## Ge2TeSe (P4/mmm): setting the density by pressure

At which pressure does Ge2TeSe (P4/mmm) reach a density of 5.93 g/cm³, to within 0.01 g/cm³? This is settled by PET-MAD-S 1.6 calculations run in UPET. Only 0, 0.5, 1, 1.5 and 2 GPa are available as settings for the runs.

At 1 GPa, the first calculation returns 6.03 g/cm³. Current result is too high, and pressure raises the density. That points to 0.5 GPa, which comes out at 5.98 g/cm³. From the last two runs, a linear estimate gives roughly 0.00 GPa. The closest setting that can be run is 0 GPa, and it yields 5.93 g/cm³. This meets the tolerance. Search finished.